The question for W3Se2S4 (single layer) is at which biaxial strain in its plane its band gap reaches 1.7 eV, within 0.1 eV. We answer it with GLLB-SC calculations in GPAW 26.7.0. The crystal structures were relaxed beforehand with r2SCAN, a different method from the one used for these values. Only the settings -1.2, 0, +1.2 and +2.4 % are available for runs.

The search begins at 0 %, with a result of 2.3 eV.

Too high, and with one run we do not know in which direction to change the setting. The second run, at -1.2 %, gives 2.5 eV.

The value moved the wrong way, so the next setting is +1.2 %, on the other side, with a result of 2.0 eV.

A straight line through the last two runs reaches the target at about +2.6 %. The nearest setting available is +2.4 %, and it gives 1.6 eV.

The run at +2.4 %, giving 1.6 eV, meets the target of 1.7 eV. It took four runs.

The following table gives every run from this report, listed in the order in which it was done.

```
strain (%)  band gap (eV)
0                     2.3
-1.2                  2.5
1.2                   2.0
2.4                   1.6
```